Among 15 films with (100) faces, which one has a minimum direct gap of 3.410 eV (within 0.100 eV)? We compute candidates singly with PBE in VASP.

Earlier calculations supply the mean nearest-neighbour distance for all candidates. We list them in the table below.

```
candidate          crystal structure                     film  mean nearest-neighbour distance (Å)
Li2CN2(100)                   I4/mmm                    5.6 Å                               1.5466
CdSO4(100)                    Pmn2_1                    6.6 Å                               1.6159
Zn5TeSe2S2(100)                I-4m2                    6.1 Å                               2.3997
Na2BiSbO4(100)                    C2                    8.8 Å                               2.1247
ScInO3(100)                     C2/m                    5.8 Å                               2.0695
AlGa3O6(100)                       –  12 Å, Al at the surface                               1.8763
HfGeO4(100)                    I-4m2                    3.9 Å                               1.8785
Sr2TiSnO6(100)                P4/mbm                   11.3 Å                               2.0472
Te5Se(100)                        P2                   11.6 Å                               2.7072
MgSnO2(100)                   P4/nmm                    6.2 Å                               2.0224
GaInN2(100)                   Pmn2_1                    8.5 Å                               1.9770
BaLaGaO4(100)                   I4mm                    4.0 Å                               2.1574
Cs3Na6B3S2O7(100)                  –    9 Å, S at the surface                               1.9691
Ga2SbP(100)                   Pmn2_1                    6.2 Å                               2.4403
LiC(100)                        Immm                    9.1 Å                               1.7164
```

We let earlier results guide the choice: for films with (100) faces, the minimum direct gap is mostly smaller where the mean nearest-neighbour distance is larger.

First we compute Na2BiSbO4(100) and find a minimum direct gap of 1.806 eV. Since the value is too low, we choose CdSO4(100), with a smaller mean nearest-neighbour distance of 1.6159 Å, and obtain 3.118 eV. That is too low, so we take a crystal with a smaller mean nearest-neighbour distance: Li2CN2(100), with 1.5466 Å. It gives 3.432 eV. This meets the target 3.410 eV, so this crystal is the one we look for. The search ends after three runs.